Among 8 crystals that contain sodium, the one with a maximum zone-centre phonon frequency without LO shift of 659 cm⁻¹ is to be found, to within 20 cm⁻¹. The candidates are calculated one at a time in SevenNet with SevenNet-l3i5.

From earlier calculations, the mean nearest-neighbour distance is already available for every candidate. These values are shown below.

| candidate | mean nearest-neighbour distance (Å) |
|---|---|
| NaLiBi2O6 (R3) | 2.157 |
| NaZr2BiO6 (P4/mmm) | 2.238 |
| NaAuO (P4/mmm) | 2.189 |
| Na2AlIn (F-43m) | 3.128 |
| BaNa4CS (P-6m2) | 2.729 |
| NaLaRu2O6 (P4/mmm) | 2.124 |
| KNaNb2O6 (R3) | 2.064 |
| NaBrF6 (R-3) | 2.006 |

Among crystals that contain sodium, a larger mean nearest-neighbour distance has mostly been found together with a lower maximum zone-centre phonon frequency without LO shift in earlier results. The search is guided by this rule. To begin with, the maximum zone-centre phonon frequency without LO shift of Na2AlIn is calculated. It is 199 cm⁻¹. This result is too low, so a crystal with a smaller mean nearest-neighbour distance is chosen next: NaZr2BiO6, whose mean nearest-neighbour distance is 2.238 Å. It gives 747 cm⁻¹. A larger mean nearest-neighbour distance should bring the value down, so BaNa4CS is chosen, with 2.729 Å. Its result is 271 cm⁻¹. Here a search is seen to end without a result. The guiding rule and the values obtained so far suggest that the wanted mean nearest-neighbour distance lies between 2.238 Å and 2.729 Å. However, no remaining candidate has a mean nearest-neighbour distance in this window, so no further run is made. The closest value, 747 cm⁻¹, belongs to NaZr2BiO6.